A target band gap among crystals of space group C2

The aim is to find, among 11 crystals of space group C2, a crystal whose band gap is 2.578 eV within 0.100 eV. Each candidate is calculated in turn with PBEsol in GPAW.

Earlier calculations give the mean nearest-neighbour distance of each candidate, as listed below.

| candidate | mean nearest-neighbour distance (Å) |
|---|---|
| ScInSi2O7 | 1.73 |
| AlGa3In2Sb2As4 | 2.54 |
| Si5SnC6 | 1.91 |
| AgAuSn3 | 2.76 |
| Te8S | 2.77 |
| MgGe2SnO7 | 1.82 |
| Zr3HfSi6Ge2 | 2.66 |
| Al2In2SeS5 | 2.46 |
| Cd2CuAg3Sn2Se8 | 2.53 |
| Zn4Ge2SnPbAs8 | 2.47 |
| YInSi2O7 | 1.74 |

For crystals of space group C2, earlier results show that the band gap is mostly smaller when the mean nearest-neighbour distance is larger, so the next candidate is chosen with that in mind.

1. The search starts with Zr3HfSi6Ge2, which gives 0.000 eV.
2. That is too low, so a crystal with a smaller mean nearest-neighbour distance comes next: Si5SnC6, with 1.91 Å. It gives 1.302 eV.
3. Since the value is too low, ScInSi2O7 follows, with its smaller mean nearest-neighbour distance of 1.73 Å. The result is 3.610 eV.
4. Linear estimate from the last two results: a mean nearest-neighbour distance of about 1.81 Å. The closest remaining candidate is MgGe2SnO7, at 1.82 Å, giving 2.607 eV.

Its result matches the target of 2.578 eV within the tolerance, and the search stops after four runs.